# ZrHfC2 (R-3m): finding the biaxial strain in the (0001) plane for a given strain normal to the plane

Task: determine the biaxial strain in the (0001) plane for which the strain normal to the plane of ZrHfC2 (R-3m) equals −0.58 % to within 0.10 %, using PBEsol calculations in the unnamed plane-wave code. The runs are restricted to -2, -1, +1 and +2 %, and no other settings are available.

We start at −1 % and obtain 0.56 %. At present the value is too high. It is known that a crystal that is stretched in a plane usually gets thinner across it, so the search moves to +2 %. This gives −1.16 %. A linear estimate from the last two runs puts the target near +1.0 %. We take the closest setting, +1 %, and obtain −0.58 %. That lies within the tolerance, and the search is complete after three runs.